# Tuning the band gap of SiGe2SnO8 (Pm) by biaxial strain in the (001) plane

Using PBE in VASP 6.6.1, we looked for the biaxial strain in the (001) plane at which the band gap of SiGe2SnO8 (Pm) comes to 1.881 eV, allowing a deviation of 0.020 eV. Before the calculations, the structures were relaxed with a different method, PBEsol. The available runs are restricted to -1, -0.5, 0, +0.5 and +1 %, and intermediate settings were not computed.

Starting at 0 %, we obtain 1.768 eV. Since the value is too low and one run cannot tell which way to go, we checked -0.5 % as well and found 1.842 eV.

Since the value moved toward the target without reaching it, we went on to -1 %, which yields 1.927 eV. None of the available settings gives a result within the tolerance of the target. The target, 1.881 eV, sits between the results at the adjacent settings -1 % and -0.5 %. The closer one is -0.5 %, at 1.842 eV, and linear interpolation places the target at roughly -0.73 %.

A complete list of these runs, in the order in which they were made, is given in the table that follows.

| strain (%) | band gap (eV) |
|---|---|
| 0 | 1.768 |
| -0.5 | 1.842 |
| -1 | 1.927 |